The task was to find the biaxial strain in the (010) plane that brought the volume per atom of Si4Ge6SnPb (Pm) to 23.3 Å³, within 0.1 Å³. Calculations were done with PET-OMat-S in UPET. Only the settings -4.5, -3, -1.5 and 0 % were accessible to the calculations.

At 0 %, the first result was 24.8 Å³. The value was too high. Since stretching a crystal usually gives it more volume, the next run used -3 %, which gave 23.7 Å³.

From a straight line through the last two points, the target lay at about -4.1 %. The run at -4.5 %, the nearest setting, gave 23.3 Å³. The value was within the tolerance, which ended the search.